### The minimum optical phonon frequency of crystals of three elements: a targeted search

Among 14 crystals of three elements, a crystal is sought whose minimum optical phonon frequency equals 26.9 cm⁻¹ to within 5.0 cm⁻¹. Candidates are calculated one after the other with PET-MAD-S 1.6 in UPET. For each candidate, the bulk modulus has been obtained in earlier calculations. These values are as follows.

| candidate | structure | bulk modulus (GPa) |
|---|---|---|
| InBP2 | R3m | 88.2 |
| ZrTiSi2 | Pmn2_1 | 132.1 |
| Nb3Al2W3 | Pmm2 | 174.0 |
| AlGa4As5 | R3m | 64.3 |
| Al3InAs4 | P-43m | 64.0 |
| TaVN | P3m1 | 243.0 |
| HfWN | Cm | 263.9 |
| NbWSi4 | P2_1/m | 176.4 |
| Tl2BrCl | P4/mmm | 22.6 |
| HgGeBi2 | P3m1 | 38.9 |
| In3AsP2 | I4/mmm | 72.3 |
| MgZnO2 | P-4m2 | 133.7 |
| YSc4N5 | R-3m | 181.4 |
| ZnCdTe2 | P-4m2 | 42.3 |

The choice is guided by earlier results for crystals of three elements, in which those with a higher bulk modulus mostly also have a higher minimum optical phonon frequency. A first calculation for ZrTiSi2 yields 154.2 cm⁻¹. With the value too high, Tl2BrCl is chosen next for its lower bulk modulus of 22.6 GPa. Its result is 14.2 cm⁻¹. A straight line through the last two results puts the target at a bulk modulus of about 32.5 GPa. Of the remaining candidates, HgGeBi2 comes nearest (38.9 GPa), and it gives 25.1 cm⁻¹. Having reached the target after three runs, the search ends with this crystal.